PBE+D3(BJ) calculations in VASP 6.6.1 are used to find the biaxial strain in the (10-10) plane at which the density of Mg (hcp) equals 1.909 g/cm³ to within 0.006 g/cm³. Runs are available at -1.5, 0, +1.5 and +3 % and at no other settings.

We begin at 0 % and obtain 1.866 g/cm³.

The value obtained so far is too low. Since stretching a crystal usually lowers its density, the next run uses -1.5 %, which gives 1.909 g/cm³. With this result inside the tolerance, we stop after two runs.